At which biaxial strain in the (001) plane the in-plane stress of Sc2AlInN4 (Pmmm) reaches -3.220 GPa, within 0.700 GPa, is determined below by a series of PBE calculations in Quantum ESPRESSO. The available runs are restricted to the settings -1.5, -0.75, +0.75 and +1.5 %.

Starting at -1.5 %, the calculation returns -6.812 GPa. The last value was too low. Because more stretching needs more tensile stress, the search continued at -0.75 %, where the value is -3.320 GPa. This meets the target: at -0.75 %, the result is -3.320 GPa.